In this section I look among 12 crystals of four elements for one whose effective hole mass is 1.141 mₑ, to within 0.080 mₑ. Each candidate was calculated in turn with r2SCAN, using Quantum ESPRESSO. Before these calculations, I relaxed the structures with a different method, PBEsol. For each candidate I already have the band gap from previous calculations, which the following table lists.

\begin{tabular}{lrr}
\hline
candidate & structure & band gap (eV) \\
\hline
ScAlB2N4 & P3m1 & 2.321 \\
Sr2ZrTiO6 & Amm2 & 3.321 \\
Li2La2Ti3O10 & I4/mmm & 2.631 \\
Cs2LiAgCl4 & P4mm & 3.217 \\
CsRbPt3S4 & Fmm2 & 1.751 \\
YScSi2O7 & C2 & 5.454 \\
Sr2NiPtO6 & P-3m1 & 1.024 \\
LiAuH2S2 & Pm & 0.960 \\
HgSiCS & P3m1 & 0.445 \\
BaSrTi2O6 & P4mm & 2.381 \\
ZnSiCS & P3m1 & 1.744 \\
LiTa2AgO6 & R32 & 2.021 \\
\hline
\end{tabular}

To choose among the candidates, I rely on a trend seen in earlier results for crystals of four elements: where the band gap is larger, the effective hole mass is mostly larger as well.

The search starts with Cs2LiAgCl4. Its effective hole mass is 1.691 mₑ. Since the value exceeds the target, the next candidate should have a smaller band gap. I chose ScAlB2N4 (2.321 eV) and obtained 0.819 mₑ. The straight line through the previous two points meets the target at a band gap near 2.652 eV. I chose Li2La2Ti3O10, at 2.631 eV, as the nearest remaining candidate and found 1.376 mₑ. On a linear estimate, the target corresponds to a band gap of about 2.500 eV. Among the candidates not yet tried, BaSrTi2O6 is closest with 2.381 eV. Its result is 1.196 mₑ. That matches the target of 1.141 mₑ, and the search among the crystals is complete.